The question is which of 11 crystals of space group P-43m reaches an elastic constant C12 of 63.3 GPa, within 4.0 GPa. Candidates are calculated one after another using PET-OMAD-S in UPET.

Each candidate and its mean nearest-neighbour distance, computed earlier:

```
candidate	mean nearest-neighbour distance (Å)
Cu3AsSe4	2.3736
Li2Zn3Te4	2.6625
Ga4AsN3	2.0537
NbCu3Te4	2.5924
B4PN3	1.6631
Al3InAs4	2.4865
Na2Zn3Te4	2.7659
AlGa3Bi4	2.7422
Li3VTe4	2.5902
Al4As3P	2.4145
Na3VTe4	2.7243
```

The choice follows earlier results for crystals of space group P-43m: those with a larger mean nearest-neighbour distance mostly have a lower elastic constant C12.

Li3VTe4 is calculated first and gives 2.1 GPa. Since the value is too low, Cu3AsSe4 is tried next for its smaller mean nearest-neighbour distance of 2.3736 Å. It gives 62.1 GPa. Close enough to 63.3 GPa, so this crystal is the one looked for.